# Screening crystals with the rock-salt structure that contain sulfur for a target Young's modulus

Among 8 crystals with the rock-salt structure that contain sulfur, we seek one with a Young's modulus of 68.9 GPa ± 2.0 GPa, computing candidates in turn with LDA using Quantum ESPRESSO.

Each candidate's mean nearest-neighbour distance, taken from earlier calculations, is listed in the table.

```
candidate  mean nearest-neighbour distance (Å)
YS                                       2.708
BaS                                      3.143
SrS                                      2.951
MgS                                      2.565
SnS                                      2.847
LaS                                      2.884
CaS                                      2.781
ScS                                      2.549
```

Guided by earlier results, in which crystals with the rock-salt structure that contain sulfur with a larger mean nearest-neighbour distance mostly show a lower Young's modulus, the search proceeds accordingly.

1. For LaS, the first candidate, the Young's modulus is 117.3 GPa.
2. The result exceeds the target. Next is BaS, with a larger mean nearest-neighbour distance of 3.143 Å, which yields 70.1 GPa.

This crystal meets the target of 68.9 GPa, ending the search after two runs.